I want the biaxial strain in the (001) plane at which ZrTi6N7 (C2/m) has a volume per atom of 9.811 Å³, to within 0.020 Å³. To find it, I run r2SCAN calculations in VASP 6.6.1. Runs are only possible at -1.6, -0.8, 0, +0.8 and +1.6 %.

I start at 0 %, which gives 9.926 Å³.

-0.8 % is the next setting I try, because the value is too high and stretching a crystal usually gives it more volume. It yields 9.818 Å³.

This satisfies the tolerance, so no further run is needed.